## Which share of Nb replaced by Ti gives the wanted volume per atom for Nb3Al8 (C2/m)

The task is to find the share of Nb replaced by Ti at which the volume per atom of Nb3Al8 (C2/m) reaches 16.202 Å³, within 0.008 Å³. Calculations with PBE in the unnamed code answer it. Only 0, 33.3, 66.7 and 100 % can be used. Other settings are not available for runs.

The first run is at 0 %. It gives 16.228 Å³. The first run used the setting at one end of the range. Its value was too high. Only settings on one side remain. The next run uses 66.7 %. It gives 16.130 Å³.

The last two runs define a straight line. It meets the target near 18 %. The run is made at 33.3 %, the nearest setting, and gives 16.201 Å³. The target is met. The search ends here, after three runs.